### Setting the transverse strain of NbW (Amm2) by adjusting the strain along [001] under uniaxial stress

I ask at which strain along [001] under uniaxial stress the transverse strain of NbW (Amm2) reaches 0.62 %, within 0.06 %, and answer this with PBEsol calculations in VASP. Calculations were feasible at -1.6, -0.8, +0.8 and +1.6 % and at no other setting.

A first calculation at -0.8 % results in 0.29 %. At this point my result was too low. It is known that a crystal that is stretched in one direction usually shrinks across it, so the next setting I chose was -1.6 %, and it yielded 0.59 %. This is close enough to 0.62 % to meet the tolerance, and I stopped there.